Using revPBE in GPAW, we calculated the maximum atomic spin moment for one candidate at a time in order to find which of 11 crystals that contain nickel reaches 0.9 μB within 0.1 μB. The geometries were taken from earlier relaxations performed with PBEsol. Prior calculations have established the density of states near the Fermi level of all the candidates, and we summarise them as follows.

\begin{tabular}{lrr}
\hline
candidate & structure & DOS within 0.2 eV of the Fermi level (states/eV per atom) \\
\hline
Fe3CoNiPt & P4mm & 0.907 \\
NiPd & P-3m1 & 1.897 \\
FeCoNiPt & Pmmm & 0.661 \\
Co2NiCu2Ru3 & C222 & 1.350 \\
Ni2SeO & P4/mmm & 0.797 \\
MnNi2Sn & Heusler & 0.645 \\
NiPt & P4/mmm & 1.411 \\
MnFeNi3Pd3 & Pmm2 & 0.690 \\
MnFeNi3Pt3 & Pmm2 & 0.667 \\
MnNi3 & Cu3Au type & 1.035 \\
FeCoNiPd & Pmmm & 0.661 \\
\hline
\end{tabular}

Among crystals that contain nickel, earlier results show that a higher density of states near the Fermi level generally goes with a smaller maximum atomic spin moment. This trend guided the choice of candidates.

We began with MnNi3, for which the maximum atomic spin moment was calculated to be 3.0 μB.

To lower the value, a candidate with a higher density of states near the Fermi level was selected. NiPd, with 1.897 states/eV per atom, gave 0.8 μB.

The calculation for NiPd gave 0.8 μB, which satisfies the target of 0.9 μB. In total, two runs were required.